Searching among crystals that contain tantalum for a given formation energy

Which of 12 crystals that contain tantalum has a formation energy of -0.318 eV/atom, within 0.060 eV/atom? The formation energy is calculated with PBE in SIESTA 5.4.2, one candidate at a time.

The mean atomic mass of each candidate, known beforehand, is listed below.

| candidate | mean atomic mass (u) |
|---|---|
| HfTaC2 (P4/nmm) | 96 |
| TaSbO5 (Pmmm) | 55 |
| TaNiN2 (P-6m2) | 67 |
| ZrTa2Co8Ir (Cm) | 93 |
| TaNb2N3 (I4/mmm) | 68 |
| TiTaRe2 (P4mm) | 150 |
| TaW2Si6 (Fmmm) | 80 |
| Na3TaNb2O9 (P-3m1) | 39 |
| TaW2Si6 (C222) | 80 |
| Ta2SiC (R-3m) | 100 |
| TaW2C3 (P-6m2) | 97 |
| Ta3NbV2N6 (P3) | 68 |

The mean atomic mass serves as a guide here, since earlier results for crystals that contain tantalum show that a higher mean atomic mass mostly comes with a higher formation energy.

We start with TaW2C3 and obtain -0.236 eV/atom. Too high, so next comes a crystal with a lower mean atomic mass: ZrTa2Co8Ir, at 93 u. It gives -0.239 eV/atom. The result is above the target. We move to a lower mean atomic mass and take TaW2Si6 (Fmmm) (80 u), which gives -0.359 eV/atom. That is the crystal sought. Search complete after three runs.